### Searching point defects in crystals that contain lithium for a wanted substitution energy

Sought is a crystal among 12 point defects in crystals that contain lithium whose substitution energy lies within 0.30 eV of 7.01 eV. Calculations use r2SCAN in the unnamed code, one candidate after another. Given data: the change in volume per atom of every candidate, taken from earlier calculations.

| candidate | crystal structure | defect | change in volume (%) |
|---|---|---|---|
| Li4TiNb3 | R-3m | Mn-doped, −1% biaxial strain in the (111) plane, cell of 32 atoms | -0.10 |
| LiNi2P2 | I4/mmm | Cd-doped, cell of 25 atoms | 1.98 |
| Li7Sn2 | Cmmm | Cd-doped, cell of 36 atoms | 0.49 |
| LiAlO2 | P4_12_12 | Zn-doped, cell of 32 atoms | 3.13 |
| LiGeBO4 | I-4 | Mg-doped, −1.2% biaxial strain in the (001) plane, cell of 56 atoms | 0.93 |
| Sr3LiSbO6 | R-3c | Zn-doped, cell of 44 atoms | 1.49 |
| Li2PNO2 | Cmc2_1 | Ge-doped, cell of 36 atoms | 3.15 |
| Li4HN | I4_1/a | C-doped, cell of 24 atoms | 3.48 |
| Li4Co3OF8 | Cm | Mn-doped, cell of 48 atoms | 0.02 |
| LiNbO3 | R3c | Pt-doped, cell of 70 atoms | 1.37 |
| LiTaO3 | R3c | Nb-doped, cell of 40 atoms | 1.47 |
| Li2MnO3 | C2/m | P-doped, cell of 36 atoms | 5.55 |

To choose the next candidate, use the trend seen earlier for point defects in crystals that contain lithium: those with a larger change in volume per atom mostly have a higher substitution energy.

Starting with Mn-doped Li4TiNb3, the result is -1.73 eV. Since the value is too low, the search moves to a larger change in volume per atom. The choice is C-doped Li4HN (3.48 %), which gives 3.76 eV. Too low. Next is P-doped Li2MnO3, chosen for its larger change in volume per atom of 5.55 %, and it gives 6.93 eV. This is the crystal that was looked for, so the search ends here.